At what pressure does NaBr (rock salt) reach a minimum direct gap of 4.3 eV, to within 0.1 eV? Calculations with AM05 in Elk can settle this. The crystal structures were relaxed beforehand with PBE, not with the method used for these values. Only the following settings are available for the runs: 0, 2, 4, 6 and 8 GPa.

A first calculation at 0 GPa comes out at 4.1 eV.
Too low on the first try, and that try was already at one end of the range. So the remaining candidates all lie on one side, and the next run uses 4 GPa, giving 4.5 eV.
Drawing a straight line through the last two points puts the target near 2.0 GPa. The closest setting I can use is 2 GPa, and it gives 4.3 eV.
The result is within the tolerance around the target, which ends the search after three runs.

All of the runs discussed so far, in the sequence they were performed:

\begin{tabular}{lr}
\hline
pressure (GPa) & minimum direct gap (eV) \\
\hline
0 & 4.1 \\
4 & 4.5 \\
2 & 4.3 \\
\hline
\end{tabular}